The minimum direct gap was to come to 5.2 eV, within 0.2 eV, for one of 10 crystals of space group C2/m that contain oxygen. The candidates were calculated singly with HSE06 in VASP 6.6.1. Before these calculations, the structures had been relaxed with PBEsol.

Each candidate's mean atomic mass, known beforehand, is given in the table below.

\begin{tabular}{lr}
\hline
candidate & mean atomic mass (u) \\
\hline
TiMoN2O2 & 34.0 \\
Bi4PIO4 & 105.8 \\
Bi4INO4 & 104.1 \\
GaIn3Cu4O8 & 49.8 \\
Ba2LaTaO6 & 69.1 \\
Bi4PClO4 & 96.6 \\
LiO & 11.5 \\
YInCu2O4 & 49.4 \\
Ba2LaVO6 & 56.1 \\
Nb2O5 & 38.0 \\
\hline
\end{tabular}

The choice was guided by earlier results for crystals of space group C2/m that contain oxygen, in which a higher mean atomic mass mostly went with a smaller minimum direct gap. First, Ba2LaVO6 was calculated: 3.0 eV. The result was too low. Next came LiO, with a lower mean atomic mass of 11.5 u, which gave 5.2 eV. This crystal met the target within the tolerance, so the search ended here.